We search 13 crystals of two elements for one with a transverse speed of sound of 4.0 km/s to within 0.1 km/s. Candidates are calculated one after another using r2SCAN in VASP 6.6.1. For all candidates, the mean atomic mass is known in advance, as given in the following table.

| candidate | structure | mean atomic mass (u) |
|---|---|---|
| Si3Sn | P3m1 | 50.74 |
| AuRh3 | Cu3Au type | 126.43 |
| TaCd3 | Cu3Au type | 129.55 |
| ZrO2 | P2_1/c | 41.07 |
| NiTe2 | Pa-3 | 104.63 |
| SrSe | rock salt | 83.30 |
| La2O3 | P-4m2 | 65.16 |
| Ba3P | P6_3/mcm | 110.74 |
| YGa3 | Cu3Au type | 74.52 |
| CeO | rock salt | 78.06 |
| FeCo | CsCl type | 57.39 |
| PtSe | P4_2/mmc | 137.03 |
| NbW | Fd-3m | 138.37 |

For crystals of two elements, earlier results indicate that the transverse speed of sound is mostly lower when the mean atomic mass is higher. The search makes use of this.

The first candidate is NbW, with a transverse speed of sound of 2.3 km/s.

The result lies below the target. Moving to a lower mean atomic mass, we calculate La2O3 (mean atomic mass 65.16 u) and find 2.5 km/s.

Since the result is too low, the next candidate should have a lower mean atomic mass. We choose ZrO2, with 41.07 u, and obtain 4.0 km/s.

This crystal is therefore the one that was sought, and the search ends after three runs.